Which of the crystals of space group P4/mmm has the wanted formation energy

The goal is to find, among 11 crystals of space group P4/mmm, a crystal whose formation energy is -2.89 eV/atom to within 0.10 eV/atom. The formation energy was computed with SevenNet-0 in SevenNet, candidate by candidate. The table below lists the mean nearest-neighbour distance of each candidate, as known from earlier calculations.

| candidate | mean nearest-neighbour distance (Å) |
|---|---|
| ZrHfS4 | 2.698 |
| CaHf2PbO6 | 2.222 |
| Ru2Ge3SnO9 | 2.067 |
| LuYSc2O6 | 2.170 |
| CoRuSi2 | 2.452 |
| LaTaPb2O6 | 2.257 |
| TaO2F | 1.972 |
| SrCa | 4.080 |
| TaPb2BiO6 | 2.246 |
| HfSnSO2 | 2.323 |
| BaCaCd2O4 | 2.333 |

Looking at earlier results for crystals of space group P4/mmm, those with a larger mean nearest-neighbour distance tend to have a higher formation energy. I used that to pick candidates. Starting with CoRuSi2, the calculated formation energy is -0.49 eV/atom. That's too high, so next is a crystal with a smaller mean nearest-neighbour distance: TaO2F, at 1.972 Å. It gives -2.92 eV/atom. This crystal fits -2.89 eV/atom, which means the search is over after two runs.